This page records a search among 15 films with (001) faces that contain platinum for a density of states near the Fermi level of 1.85 states/eV per atom (tolerance 0.07 states/eV per atom). Calculations were done one by one with PBE in Quantum ESPRESSO 7.5. The mean nearest-neighbour distance of each candidate is already known from earlier calculations, and I list it in the table below.

| candidate | crystal structure | film | mean nearest-neighbour distance (Å) |
|---|---|---|---|
| Ni2Pt3(001) | – | 10 Å, Ni at the surface | 2.5963 |
| PtSn4(001) | Ccce | 6.5 Å | 2.6807 |
| Pt(001) | fcc | 9.9 Å | 2.7752 |
| Al2CuAgPt(001) | – | 9 Å, Pt at the surface | 2.5071 |
| Ni3Pt(001) | C2/c | 3.7 Å | 2.4382 |
| V3Ni2Pt4(001) | – | 13 Å, Ni at the surface | 2.6106 |
| Pd2Pt(001) | I4/mmm | 5.9 Å | 2.7706 |
| PtRh2(001) | – | 12 Å, Pt at the surface | 2.6947 |
| GaPt(001) | P2_13 | 9.9 Å | 2.5738 |
| PtW(001) | Pmma | 5.0 Å | 2.7313 |
| Hf2PtSi3(001) | – | 8 Å, Pt at the surface | 2.5167 |
| VPt2(001) | – | 13 Å, Pt at the surface | 2.7016 |
| PtSb2(001) | Pa-3 | 9.8 Å | 2.6515 |
| SrPtSi(001) | P2_13 | 6.5 Å | 2.5627 |
| Pt3Rh2(001) | – | 10 Å, Rh at the surface | 2.7130 |

I chose the next candidate using a trend from earlier results for films with (001) faces that contain platinum: where the mean nearest-neighbour distance is larger, the density of states near the Fermi level is mostly higher as well. For GaPt(001), the first one I calculated, the density of states near the Fermi level is 0.32 states/eV per atom. That is too low, so next is a crystal with a larger mean nearest-neighbour distance: Pt(001), with 2.7752 Å. It gives 1.86 states/eV per atom. The result for Pt(001) is 1.86 states/eV per atom, close enough to 1.85 states/eV per atom. Done after two runs.